### Which of the films with (001) faces had the maximum atomic spin moment we wanted

Here the task was to find, among 9 films with (001) faces, a crystal with a maximum atomic spin moment of 4.472 μB (tolerance 0.100 μB). We worked through them one by one with PW91 calculations in SIESTA 5.4.2. We did not relax the structures in these runs. That had been done beforehand with PBEsol.

The table below gave the density of states near the Fermi level for every candidate, taken from earlier calculations.

| candidate | crystal structure | film | DOS within 0.2 eV of the Fermi level (states/eV per atom) |
|---|---|---|---|
| MnO(001) | – | 11 Å, Mn at the surface | 0.3 |
| FeGe(001) | P2_13 | 9.2 Å | 0.9 |
| Ni2Cu3(001) | C2/m | 15.9 Å | 0.9 |
| Mn3Fe2O5(001) | – | 11 Å, Fe at the surface | 0.8 |
| FeB(001) | Pnma | 9.9 Å | 0.7 |
| Mg2Mn3O5(001) | – | 11 Å, Mg at the surface | 0.3 |
| Y4CrNi3(001) | – | 11 Å, Cr at the surface | 0.9 |
| Mn3Co2O5(001) | – | 11 Å, Co at the surface | 0.6 |
| Co(001) | fcc | 15.6 Å | 1.1 |

We relied on a trend from earlier results for films with (001) faces: a higher density of states near the Fermi level mostly came with a smaller maximum atomic spin moment. We picked Y4CrNi3(001) to start with, and it came out at 4.209 μB. The value was too low. Next came Mn3Fe2O5(001), a crystal with a lower density of states near the Fermi level (0.8 states/eV per atom), and it gave 4.163 μB. This time the rule of thumb failed. Mn3Fe2O5(001) took us further from the target, so the density of states near the Fermi level was not all that counted. We kept going. Since the result was below the target, we moved to a lower density of states near the Fermi level and took FeB(001) (0.7 states/eV per atom), which gave 2.214 μB. FeB(001) broke the rule of thumb and moved away from the target, so more than density of states near the Fermi level was at play. The search went on. With the result below the target, we chose MnO(001), which had a lower density of states near the Fermi level at 0.3 states/eV per atom, and got 4.537 μB. That result met the target, and we were done after four runs.